## Tuning the minimum direct gap of LiInO2 (R-3m) by thickness of a film with (11-20) faces

This section determines, by PBEsol calculations in SIESTA, the thickness of a film with (11-20) faces for which the minimum direct gap of LiInO2 (R-3m) is 1.25 eV, within 0.01 eV. Calculations can be carried out only at the following settings: 4.8, 6.4, 7.9 and 9.5 Å.

The initial run is made at 9.5 Å and gives 1.49 eV. At the limit of the range the value obtained was higher than required. The search therefore moves inward to 6.4 Å, for which the calculation gives 1.42 eV. The previous step fell short of the target in the correct direction. A run further on, at 4.8 Å, yields 1.25 eV. This satisfies the tolerance. In total the search comprised three runs.